# Target maximum atomic spin moment: a search through crystals of space group P2/m

The question is which of 10 crystals of space group P2/m has a maximum atomic spin moment of 2.09 μB, within 0.09 μB. The maximum atomic spin moment is calculated with LAK in VASP, one candidate at a time. The calculations used structures relaxed earlier with PBEsol.

Earlier calculations give the density of states near the Fermi level for every candidate. The table lists them.

| candidate | DOS within 0.2 eV of the Fermi level (states/eV per atom) |
|---|---|
| CoNi2Pt | 0.539 |
| MnFe3Ni4 | 0.516 |
| MnWB8 | 0.098 |
| MnCrB8 | 0.090 |
| FeNi2Pt | 0.600 |
| MnCoAs4 | 0.323 |
| CoNiRu2 | 0.807 |
| MnReS4 | 0.266 |
| Fe4Ni5Pt | 0.547 |
| CoNi2Cu | 0.660 |

Earlier results cover crystals of space group P2/m. Within this group, the maximum atomic spin moment is mostly larger when the density of states near the Fermi level is higher. This trend guides the next choice.

The first candidate is MnFe3Ni4. Its maximum atomic spin moment comes out as 3.49 μB. Too high. The next pick is MnWB8, whose density of states near the Fermi level is lower, at 0.098 states/eV per atom. It gives 0.90 μB. Linear estimate: density of states near the Fermi level of about 0.290 states/eV per atom. Nearest remaining candidate: MnReS4, at 0.266 states/eV per atom. Result: 1.31 μB. The result falls short. The search moves to a higher density of states near the Fermi level. The candidate is MnCoAs4, at 0.323 states/eV per atom. The result is 2.12 μB. The tolerance is met. This crystal is the result of the search.